Which biaxial strain in the (001) plane brings the volume per atom of Cu2O (Pn-3m) to 12.652 Å³, within 0.004 Å³? Calculations with PBEsol in VASP can answer this. It should be said that the calculations are restricted to -1.5, -0.75, 0, +0.75 and +1.5 %.

At 0 %, the calculation gives 12.633 Å³. At this point the result is too low. It is known that stretching a crystal usually gives it more volume, so the search moves to +1.5 %. This gives 12.668 Å³. Drawing a straight line through the two most recent points puts the target near +0.81 %, so the next run is at +0.75 %, the closest setting available, and it yields 12.652 Å³. With the result inside the tolerance, the search stops at this point.